**The strain normal to the plane of ZnSe (zinc blende) as a function of biaxial strain in the (001) plane**

In this example, runs with PET-OMat-S in UPET are made at different settings of biaxial strain in the (001) plane until the strain normal to the plane of ZnSe (zinc blende) lies within 0.1 % of 0.6 %. The admissible settings are -1, -0.5, +0.5 and +1 %, and no values between them are computed.

A first calculation at +0.5 % gives -0.6 %.

The value so far is too low. Since a crystal that is stretched in a plane usually gets thinner across it, the next setting is -1 %, which gives 1.1 %.

From a linear estimate based on the last two runs, the target should be reached at roughly -0.56 %. The nearest available setting is -0.5 %, so the next run is made there. It gives 0.5 %.

The target is reached within the tolerance after three runs, and the search ends here.